To find the share of Ta replaced by V at which the lattice parameter c of Ta2O5 (Pmmn) comes to 3.889 Å, give or take 0.003 Å, I did a series of r2SCAN+SOC runs in the unnamed plane-wave code. The only settings available for runs are 0, 6.25, 12.5 and 25 %.

The first run, at 0 %, gives 3.872 Å.

The next run uses 12.5 % and gives 3.879 Å. I chose it because the first run, made at the extreme setting, gave a result that was too low, so only settings on one side were left.

A straight line through the last two runs reaches the target at about 30.4 %. The nearest setting available is 25 %, which gives 3.894 Å.

I stopped here without a setting that works. The neighbours 12.5 % and 25 % give results on either side of 3.889 Å, and neither falls within the tolerance. 25 % comes closest with 3.894 Å. Interpolating linearly between them gives about 20.8 %.